Picking a crystal by its minimum direct gap: a look at crystals that contain lead

Among 10 crystals that contain lead, we calculate the minimum direct gap of one candidate at a time with HSE06@PBE in GPAW, looking for one within 0.10 eV of 1.50 eV. For the geometry, an earlier relaxation with LDA was used.

To guide the search, the mean atomic mass of each candidate is listed below:

| candidate | structure | mean atomic mass (u) |
|---|---|---|
| PbClF | P4/nmm | 87.22 |
| CdPbS2 | P3m1 | 95.93 |
| CdPbTe2 | P3m1 | 143.70 |
| CdPbTeSe | P3m1 | 131.55 |
| CdPbSe2 | P3m1 | 119.39 |
| Si5PbN8 | Pm | 32.83 |
| PbClF | half-Heusler | 87.22 |
| SiPbO4 | Pmn2_1 | 49.88 |
| SnPbTe2 | R-3m | 145.28 |
| CsPbI3 | Pnma | 144.16 |

Among crystals that contain lead, a higher mean atomic mass has mostly gone together with a smaller minimum direct gap in earlier results. That helps decide which candidate to try. Our first calculation, for PbClF (P4/nmm), gives 4.51 eV. The result is above the target, so we turn to a crystal with a higher mean atomic mass, namely SnPbTe2 (145.28 u), which gives 0.45 eV. On a straight line through the last two results, the target falls at a mean atomic mass of about 130.26 u. So we try CdPbTeSe, the closest one left at 131.55 u, and get 1.48 eV. That settles it: this crystal is the one we were after.